The question here is at which pressure the mean nearest-neighbour distance of TiCo4Ge (P-6m2) reaches 2.327 Å, within 0.003 Å. Calculations with SevenNet-l3i5 in SevenNet answer it. One thing to be aware of is that the setting cannot be varied freely. Runs are possible at 0, 5, 10 and 20 GPa and at no other values.

I started at 0 GPa, which gives 2.364 Å. The current result is too high, and pressure usually brings the atoms closer together. Putting those two together, the next setting to try was 5 GPa. It gave 2.344 Å. A straight line through the last two runs reaches the target at about 9.2 GPa. The nearest setting available is 10 GPa, which gives 2.327 Å. At 10 GPa the result is 2.327 Å, which is within range of 2.327 Å. So the search ends here, after three runs.